Adjustment of pressure for a prescribed density of Zr4As4C (I4/mmm)

At which pressure does the density of Zr4As4C (I4/mmm) reach 4.843 g/cm³, within 0.020 g/cm³? This is determined by calculations with PBEsol in VASP 6.6.1. No settings other than 0, 1.5, 3 and 6 GPa were considered in the calculations.

At 6 GPa, the first run yields 5.170 g/cm³. The next run used 3 GPa, which gave 5.011 g/cm³. This setting was chosen on the side indicated by physics, since pressure raises the density and the preceding value was too high.

A straight line through the last two runs reaches the target at about −0.2 GPa. The nearest available setting is 0 GPa, which gives 4.843 g/cm³. The deviation from the target is within the tolerance. The search was therefore closed.